Our target is a density of 22.865 g/cm³ for Ir (fcc), with a tolerance of 0.020 g/cm³. The setting we vary is the pressure, and each run uses PBEsol in Quantum ESPRESSO 7.5. In this workflow the setting can take the values 0, 2.5, 5 and 7.5 GPa and nothing in between.

We start at 0 GPa and obtain 22.721 g/cm³. The next run uses 5 GPa. It was chosen because the value so far is too low and because pressure raises the density. The result is 23.007 g/cm³. Drawing a straight line through the last two results, we expect the target near 2.5 GPa. We run the closest available setting, 2.5 GPa, and get 22.866 g/cm³. That is close enough to 22.865 g/cm³ to fall within the tolerance, and the search stops after three runs.